**Selecting a crystal by change in volume per atom among chlorine-doped crystals that contain sulfur**

Question: which of the 12 chlorine-doped crystals that contain sulfur has a change in volume per atom of -1.23 %, within 0.10 %? The change in volume per atom is calculated with PBE+D3(BJ) in VASP, one candidate at a time.

For each candidate, the distance to the site's neighbours is already available from earlier calculations:

\begin{tabular}{lrrr}
\hline
candidate & crystal structure & defect & mean distance to neighbours (Å) \\
\hline
TiMoSe2S2 & P3m1 & Cl-doped, cell of 36 atoms & 2.4903 \\
PtSeS & P3m1 & Cl-doped, cell of 27 atoms & 2.5867 \\
SnTeS & P3m1 & Cl-doped, cell of 24 atoms & 2.8265 \\
TaMoSe2S2 & P3m1 & Cl-doped, −1.5\% biaxial strain in the (0001) plane, cell of 24 atoms & 2.4709 \\
Mo2TeSe2S & P3m1 & Cl-doped, +1.6\% biaxial strain in the (0001) plane, cell of 24 atoms & 2.4830 \\
Sb4Te3S3 & Cm & Cl-doped, cell of 30 atoms & 2.9291 \\
NbMoSe2S2 & P3m1 & Cl-doped, cell of 24 atoms & 2.4743 \\
Pt3SnSe2S6 & P3m1 & Cl-doped, cell of 36 atoms & 2.5142 \\
Pt2TeSeS2 & P3m1 & Cl-doped, cell of 24 atoms & 2.5817 \\
MoSeS & P-3m1 & Cl-doped, cell of 24 atoms & 2.4896 \\
Sb2Te2S & R3m & Cl-doped, cell of 35 atoms & 2.9793 \\
Hf2SnS6 & P-3m1 & Cl-doped, cell of 36 atoms & 2.6525 \\
\hline
\end{tabular}

In earlier results for chlorine-doped crystals that contain sulfur, the change in volume per atom is mostly larger where the distance to the site's neighbours is larger. This is used to select among the candidates. Run 1, Cl-doped MoSeS: -0.18 %. The result exceeds the target. Next: Cl-doped TaMoSe2S2, whose distance to the site's neighbours is smaller (2.4709 Å). Result: -1.17 %. This crystal is the one sought, and the search ends.